Finding a crystal with a chosen volume per atom among crystals of space group P-6m2 that contain phosphorus

We look for a crystal among 12 crystals of space group P-6m2 that contain phosphorus whose volume per atom is 12.023 Å³, to within 0.500 Å³. Each candidate is calculated in turn with PBEsol, using VASP 6.6.1. Each candidate's mean atomic mass, which is known beforehand, is given below.

```
candidate  mean atomic mass (u)
Ti2P4Se                      43
Nb4BP2N                      57
TaNb2P3                      77
Cs2ZrPCl                     85
AlCo6P4                      46
TaWMo2P4                     85
Cu3AsP                       59
SnPF                         56
Zn3AsP                       60
Co2GeP                       55
Cd3AsP                       89
CdGeAs4P2                    68
```

Since earlier results for crystals of space group P-6m2 that contain phosphorus show that a higher mean atomic mass mostly goes with a larger volume per atom, the mean atomic mass serves as a guide in this search.

1. We start with AlCo6P4, which gives 10.891 Å³.
2. That is below the target, so we choose Co2GeP, whose mean atomic mass of 55 u is higher. It gives 12.309 Å³.

This crystal therefore meets the requirement, which completes the search.